### Adjusting biaxial strain in the (100) plane to reach a target in-plane stress for Si2GeO6 (C222)

The aim is to find the biaxial strain in the (100) plane at which the in-plane stress of Si2GeO6 (C222) reaches −2.39 GPa, within 0.40 GPa. This is determined with CHGNet 0.3.0 calculations in the chgnet package. Runs are available at -3, -1.5, +1.5 and +3 % and at no intermediate or further settings.

The run at −3 % is the first and gives −4.41 GPa. Because more stretching needs more tensile stress, a value that is too low indicates which side to search. The next setting was +1.5 %, and the result was 1.95 GPa.

A straight line through the last two runs reaches the target at about −1.6 %. The nearest available setting is −1.5 %, which gives −2.21 GPa. This meets the target within the tolerance. The search stops here, with three runs made in total.